**A target change in volume per atom among gallium-doped crystals that contain carbon**

Which of 15 gallium-doped crystals that contain carbon has a change in volume per atom of 1.1 %, within 0.2 %? We calculate change in volume per atom for one candidate at a time, at the SevenNet-0 level with SevenNet.

From earlier calculations, the distance to the site's neighbours of every candidate is already known and is given in the following table.

| candidate | crystal structure | defect | mean distance to neighbours (Å) |
|---|---|---|---|
| Si4SnC5 | P3m1 | Ga-doped, cell of 40 atoms | 2.03 |
| Si14GeC | P3m1 | Ga-doped, cell of 64 atoms | 2.40 |
| Si3GeSnC3 | P3m1 | Ga-doped, cell of 32 atoms | 2.41 |
| MoSiC2 | R3m | Ga-doped, cell of 28 atoms | 2.03 |
| WSiC2 | P3m1 | Ga-doped, cell of 32 atoms | 2.00 |
| CaCdC2O6 | R-3 | Ga-doped, cell of 40 atoms | 1.77 |
| Ti5Al2C3 | R-3m | Ga-doped, cell of 40 atoms | 2.98 |
| Si2PbC3 | Imm2 | Ga-doped, cell of 30 atoms | 2.05 |
| Si2SnC3 | P3m1 | Ga-doped, cell of 24 atoms | 2.02 |
| C | Ia-3 | Ga-doped, cell of 32 atoms | 1.94 |
| Si6GeC | R3m | Ga-doped, cell of 32 atoms | 2.31 |
| HfSiC2 | R3m | Ga-doped, cell of 28 atoms | 2.11 |
| Zr2InC | P6_3/mmc | Ga-doped, cell of 32 atoms | 3.25 |
| B13C2 | R-3m | Ga-doped, cell of 60 atoms | 2.06 |
| SiGeSn2C4 | P-4m2 | Ga-doped, cell of 32 atoms | 2.08 |

Among gallium-doped crystals that contain carbon, a larger distance to the site's neighbours has mostly gone with a smaller change in volume per atom in earlier results. The choice of candidates follows this trend. First in line is Ga-doped Si3GeSnC3, with a change in volume per atom of -0.7 %. Next is Ga-doped WSiC2, whose distance to the site's neighbours of 2.00 Å is smaller. Its result is 1.4 %. Following a straight line through the last two results points to a distance to the site's neighbours of roughly 2.06 Å. The nearest candidate, Ga-doped B13C2 with 2.06 Å, gives 2.2 %. This departure for Ga-doped B13C2 shows that distance to the site's neighbours does not fully determine the outcome. We continue with the remaining candidates. Since the value is too high, Ga-doped Si6GeC is tried next, having a larger distance to the site's neighbours of 2.31 Å. It yields 0.3 %. Linear estimation from the latest pair suggests a distance to the site's neighbours near 2.20 Å, so Ga-doped HfSiC2 (2.11 Å) is next, yielding 1.2 %. Since this agrees with the target of 1.1 %, the search ends with this crystal.